We search for the strain along [0001] under uniaxial stress that sets the maximum zone-centre phonon frequency without LO shift of GaInCu2O4 (P-3m1) to 708.2 cm⁻¹ within 1.0 cm⁻¹. Each run uses PBEsol in VASP. Calculations are available only at 0, +0.5, +1 and +1.5 %.

The initial setting is 0 %. It yields 724.3 cm⁻¹.

The opening run, at an extreme setting, returns too high a value. This leaves settings on one side only. With +1 %, the result is 707.6 cm⁻¹. The target, 708.2 cm⁻¹, is thus met within the tolerance. In total the search took two runs.